Using VASP 6.6.1 with r2SCAN+D4, I went through 12 crystals of space group R-3m one at a time to find one with a minimum direct gap of 7.619 eV, within 0.300 eV. Before these calculations, the structures had been relaxed with PBEsol.

Known mean atomic mass for all candidates:

<table>
<tr><th>candidate</th><th>mean atomic mass (u)</th></tr>
<tr><td>Li5BrCl4</td><td>26</td></tr>
<tr><td>LiCu3O2</td><td>38</td></tr>
<tr><td>AgBiS2</td><td>95</td></tr>
<tr><td>Na4LiF5</td><td>19</td></tr>
<tr><td>LiAlO2</td><td>16</td></tr>
<tr><td>Cu3AgO2</td><td>55</td></tr>
<tr><td>Cu3AuO2</td><td>70</td></tr>
<tr><td>Ca2IN</td><td>55</td></tr>
<tr><td>LiGaO2</td><td>27</td></tr>
<tr><td>Al4C3</td><td>21</td></tr>
<tr><td>RbBiS2</td><td>90</td></tr>
<tr><td>KCu3O2</td><td>44</td></tr>
</table>

The choice leans on earlier results for crystals of space group R-3m, where a higher mean atomic mass has mostly meant a smaller minimum direct gap.

Candidate 1 is Al4C3, with a minimum direct gap of 2.380 eV. Too low. Going to a lower mean atomic mass, I picked LiAlO2 (16 u), which gives 7.511 eV. That matches the target of 7.619 eV, and the search is done after two runs.